At which share of Cd replaced by Sr does the mean nearest-neighbour distance of CdO (rock salt) come to 2.35 Å, give or take 0.01 Å? We answer this with PET-OMAD-S runs in UPET. The available settings are limited to 0, 25, 50, 75 and 100 %, and the answer must be sought among these.

First run at 25 %: 2.40 Å. Above target. A second run at 0 % should show the direction. It gives 2.35 Å. This falls within the tolerance of the target, and the search ends after two runs.